At which strain along [0001] under uniaxial stress does the mean nearest-neighbour distance of In7As2P5 (R3m) reach 2.5964 Å, within 0.0010 Å? We answer this with GFN1-xTB calculations in tblite 0.8.0. The available settings are -2.4, -1.2, 0, +1.2 and +2.4 %. Runs at any other setting are not possible.

At 0 %, the first run gives 2.5893 Å.

From physics we know that stretching a crystal usually moves its atoms apart. The current value is too low, so we move to +1.2 %. The result is 2.5959 Å.

This meets the target. The search is over after two runs.